## Tuning the ionisation energy of GaAlAs2 (R3m) by thickness of a film with (11-20) faces

The question is which thickness of a film with (11-20) faces brings the ionisation energy of GaAlAs2 (R3m) to 5.453 eV, within 0.010 eV. It is answered with r2SCAN in VASP 6.6.1. Values are available at 4, 6, 8 and 10 Å. Other settings have no entries.

Run 1 is at 10 Å. The result is 5.385 eV. The first result, from an end setting, was too low. Settings on one side are all that is left. We try 6 Å next. The result is 5.457 eV. That is within the tolerance. In total the search took two runs.